A worked search: the minimum direct gap of crystals of space group R-3m

In this example we had 13 crystals of space group R-3m and wanted to find one with a minimum direct gap of 1.379 eV, within 0.200 eV. We calculated the minimum direct gap with r2SCAN in GPAW, one candidate at a time.

We began by looking up the formation energy of each candidate, which earlier calculations had already provided. These values are collected here.

| candidate | formation energy (eV/atom) |
|---|---|
| Li4HgP2 | -0.6191 |
| CaCN2 | -1.0396 |
| BaMgC2O6 | -2.3334 |
| SrCN2 | -1.0004 |
| CaSnN2 | 0.0281 |
| Sr3Nb2O8 | -3.1700 |
| CuBiBr4 | -0.5362 |
| Mg2SbBr | -0.8350 |
| KPt2S3 | -0.8306 |
| RbYS2 | -2.1992 |
| CaP2C | -0.1319 |
| MgCdS2 | -1.2015 |
| Pb2TeS | -0.5710 |

We used a trend seen in earlier results for crystals of space group R-3m: those with a higher formation energy mostly had a smaller minimum direct gap. This guided which candidate we picked. We began with CaCN2 and obtained a minimum direct gap of 4.853 eV. Too high. We moved to a crystal with a higher formation energy and chose CaSnN2, at 0.0281 eV/atom. Its result was 1.390 eV. That was close enough, and we had found the crystal we were after.